Tuning the density of Ge3Sn3N8 (P-6) by biaxial strain in the (0001) plane

The question is which biaxial strain in the (0001) plane gives Ge3Sn3N8 (P-6) a density of 5.65 g/cm³, within 0.01 g/cm³. Runs at several settings with SevenNet-l3i5 in SevenNet 0.13.0 answer it. For reference, the available settings are -3, -2, -1 and 0 %, and no others.

We begin at 0 %, which gives 5.47 g/cm³. The current value is too low. From physics, stretching a crystal usually lowers its density, so the search steps to -2 %. This gives 5.65 g/cm³. This lies within the tolerance, so the search ends after two runs.